The question here is at which biaxial strain in the (100) plane the volume per atom of SiO2 (rutile) comes within 0.010 Å³ of 7.983 Å³. I answered it with PBEsol calculations in VASP. Calculations are possible at -1.6, -0.8, 0, +0.8 and +1.6 % only, and at no other setting.

I started at -0.8 %, which gives 7.800 Å³.
So far the value is too low. Since stretching a crystal usually gives it more volume, I moved to +0.8 %, which gives 7.937 Å³.
A straight line through the last two runs reaches the target at about +1.34 %. The nearest setting available is +1.6 %, which gives 8.008 Å³.
Between the adjacent settings +0.8 % and +1.6 %, the results bracket 7.983 Å³, but both miss it by more than the tolerance. The closest is +1.6 %, which gives 8.008 Å³. Interpolating linearly, I would expect 7.983 Å³ at about +1.32 %.